Searching crystals of space group Cmcm for a given band gap

We are looking among 14 crystals of space group Cmcm for one with a band gap of 2.11 eV, give or take 0.10 eV. Each candidate is calculated separately with SCAN in VASP. Structure relaxation was done first, with r2SCAN, and the values here build on those structures.

Listed below is the known mean atomic mass for each of the candidates.

<table>
<tr><th>candidate</th><th>mean atomic mass (u)</th></tr>
<tr><td>Re3C</td><td>143</td></tr>
<tr><td>SrPb</td><td>147</td></tr>
<tr><td>BiPSe4</td><td>93</td></tr>
<tr><td>LaAu</td><td>168</td></tr>
<tr><td>CsCu2I3</td><td>107</td></tr>
<tr><td>Re3B</td><td>142</td></tr>
<tr><td>CrPO4</td><td>24</td></tr>
<tr><td>CrAsO4</td><td>32</td></tr>
<tr><td>VSe</td><td>65</td></tr>
<tr><td>Li2Ga</td><td>28</td></tr>
<tr><td>CrSbO4</td><td>40</td></tr>
<tr><td>MgTi2O5</td><td>25</td></tr>
<tr><td>K2WOF4</td><td>44</td></tr>
<tr><td>Ta2NbC3</td><td>82</td></tr>
</table>

We can use what is known for crystals of space group Cmcm. In earlier results, those with a higher mean atomic mass mostly had a smaller band gap, so that is how we pick.

We start with VSe: 1.40 eV. Below the target, so a lower mean atomic mass is next: CrAsO4 with 32 u. Result: 1.70 eV. Too low, which points to a lower mean atomic mass. CrPO4, at 24 u, gives 2.11 eV. That is close enough to 2.11 eV. This crystal is the answer, and the search took three runs.